The target is a minimum direct gap of 2.16 eV for GaB7N8 (Imm2), within 0.01 eV, and the setting to be found is the pressure. All runs use r2SCAN+D3(BJ) in VASP. Calculations can be run only at the following settings: 0, 0.5, 1 and 1.5 GPa.

A first run at 1.5 GPa gives 2.11 eV. The starting setting sat at the edge of what is available, and the value it produced is too low. That leaves only settings on one side. Running 1 GPa next gives 2.14 eV. Drawing a straight line through the last two results gives about 0.67 GPa for the target. The closest setting that can be run is 0.5 GPa. It gives 2.16 eV. That is within the accepted range of the target, so the search finishes here.

The runs discussed so far are summarized below, in the sequence in which they were performed.

```
pressure (GPa)  minimum direct gap (eV)
1.5                                2.11
1                                  2.14
0.5                                2.16
```